The task is to find, among 9 crystals of four elements, a crystal with a density of 7.367 g/cm³ within 0.200 g/cm³. We calculate one candidate after another with vdW-DF-C09, using SIESTA. The table below lists the known mean atomic mass of each candidate.

```
candidate	mean atomic mass (u)
Na4CuPdF8 (P-1)	29.6
Sr2PtS2O2 (Imm2)	66.6
NiAg2PdSn4 (P-3m1)	107.0
Ba2NbPbO6 (P4/mmm)	67.1
ScGe2SbS5 (P3m1)	52.5
In2CuAg4Pd (Pmm2)	103.9
Ga2In2Sb3As (R3m)	101.2
ZrHf2Se3S3 (Cm)	86.8
Al6CuPt3Ir2 (Cmmm)	99.6
```

The choice follows a trend from earlier results. In crystals of four elements, the density is mostly higher when the mean atomic mass is higher. The first candidate is Al6CuPt3Ir2, and its density is 11.815 g/cm³. Because the result is too high, we move to a lower mean atomic mass and choose ScGe2SbS5 (52.5 u). Its result is 4.125 g/cm³. A straight line through the last two results places the target at a mean atomic mass of about 72.4 u. Of the remaining candidates, Ba2NbPbO6 comes closest (67.1 u), and it gives 7.235 g/cm³. That is close enough to 7.367 g/cm³, and the search ends with this crystal.